The question is which of 13 crystals that contain mercury reaches a bulk modulus of 39.5 GPa, within 2.0 GPa. We answer it by calculating one candidate after the other with r2SCAN in GPAW 26.7.0. We start from values of formation energy that were already calculated for every candidate:

| candidate | structure | formation energy (eV/atom) |
|---|---|---|
| GaAgHg2Se2S2 | Fmm2 | −0.42 |
| Zn3HgSe4 | P-4m2 | −0.70 |
| Cu2HgI4 | I-42m | −0.43 |
| Cu2HgBr4 | I-42m | −0.55 |
| GaAgHg2Se4 | I-42m | −0.41 |
| ZnHgS2 | P6_3mc | −0.59 |
| Zn2Hg2SeS3 | P3m1 | −0.56 |
| HgTe | zinc blende | −0.23 |
| ZnHgSeS | P3m1 | −0.56 |
| HgCdSe2 | P3m1 | −0.51 |
| ZnCdHgS3 | P3m1 | −0.66 |
| AlCdCuHgSe4 | I-4 | −0.64 |
| MgCdHgTe3 | P3m1 | −0.61 |

A useful guide comes from earlier results for crystals that contain mercury. Those with a higher formation energy mostly have a lower bulk modulus, so we pick candidates with this in mind. The search opens with Zn3HgSe4. Its bulk modulus is 61.3 GPa. The value lies above the target. Moving to a higher formation energy, we calculate HgCdSe2, whose formation energy is −0.51 eV/atom, and get 50.7 GPa. The result is above the target. We therefore try GaAgHg2Se2S2, with a higher formation energy of −0.42 eV/atom, and obtain 57.7 GPa. Here the rule of thumb fails: the result for GaAgHg2Se2S2 moved away from the target. The formation energy alone does not fix the outcome, and we keep searching. Since we are above the target, we choose a crystal with a higher formation energy. HgTe, at −0.23 eV/atom, gives 40.3 GPa. This value is within the tolerance, so this crystal is the one we wanted.